This section searches for the thickness of a film with (11-20) faces at which Al2O3 (R3m) has a mean nearest-neighbour distance of 1.774 Å, within 0.002 Å. The runs use PET-MAD-S 1.6 in UPET. No values are stored for settings other than 4.5, 6, 7.5 and 9 Å.

First, at 7.5 Å: 1.789 Å. One run cannot show the direction, and this one came out too high. The next run, at 9 Å, gives 1.795 Å. Moving in this direction took the value further from the target, so the next run switches sides to 4.5 Å. It gives 1.763 Å. With the target somewhere between 4.5 Å and 7.5 Å, the next choice is 6 Å, which gives 1.773 Å. That result is close enough to 1.774 Å, and the search stops after four runs.

All runs from the description above are collected here in the order of execution.

| thickness (Å) | mean nearest-neighbour distance (Å) |
|---|---|
| 7.5 | 1.789 |
| 9 | 1.795 |
| 4.5 | 1.763 |
| 6 | 1.773 |